We seek the biaxial strain in the (11-20) plane that brings the density of CaMg2BiP (P3m1) to 4.28 g/cm³. The tolerance is 0.01 g/cm³. Calculations use PBEsol in VASP 6.6.1. Calculations are available only at 0, +1.2, +2.4 and +3.6 %.

A first run at 0 % yields 4.35 g/cm³. So far the value is too high. The next setting is +2.4 %, chosen because stretching a crystal usually lowers its density. It gives 4.21 g/cm³. Drawing a straight line through the last two results points to about +1.2 %. At the nearest setting, +1.2 %, the result is 4.28 g/cm³. The run at +1.2 % gives 4.28 g/cm³ and meets the target.